## Screening of crystals that contain arsenic for a target mean nearest-neighbour distance

The task is to find which of 12 crystals that contain arsenic has a mean nearest-neighbour distance of 2.577 Å, within 0.009 Å. Single-candidate runs with PBE in the unnamed plane-wave code are used.

Candidates and their known mean atomic mass:

| candidate | structure | mean atomic mass (u) |
|---|---|---|
| TaWMo2As4 | Pmm2 | 107.0 |
| Ga2AsP | R3m | 61.3 |
| Al2Ga8Sb6As3P | P1 | 79.9 |
| GaInAs2 | R3m | 83.6 |
| BAsO4 | I-4 | 25.0 |
| Al3GaInAs5 | R3m | 64.0 |
| Al3GaSbAs2P | Cm | 56.7 |
| AlGa4Sb3As2 | Cm | 82.1 |
| Al2In3As5 | R3m | 77.3 |
| Al2SbAs | P-4m2 | 62.7 |
| GaAuAsCl | I2_12_12_1 | 94.3 |
| YCd4AsO4 | P4/mmm | 67.7 |

Among crystals that contain arsenic, a higher mean atomic mass mostly goes with a larger mean nearest-neighbour distance, according to earlier results. The choice of the next candidate follows this trend.

1. First, Al3GaInAs5 is calculated, giving 2.495 Å.
2. The result is too low. YCd4AsO4, with a higher mean atomic mass of 67.7 u, follows and gives 2.341 Å.
3. With YCd4AsO4 the result moved away from the target. The dependence on mean atomic mass is only approximate, and further candidates are tried. Since the result falls short of the target, the search turns to GaInAs2, whose mean atomic mass is higher, at 83.6 u. Its result is 2.537 Å.
4. Below target, so the next choice is GaAuAsCl, with a higher mean atomic mass of 94.3 u. It yields 2.425 Å.
5. Contrary to the rule, GaAuAsCl lies further from the target than the previous candidate, so the mean atomic mass does not determine the result alone. Since the result falls short of the target, the search turns to TaWMo2As4, whose mean atomic mass is higher, at 107.0 u. Its result is 2.572 Å.

With a deviation from 2.577 Å inside the tolerance, this crystal is the one sought.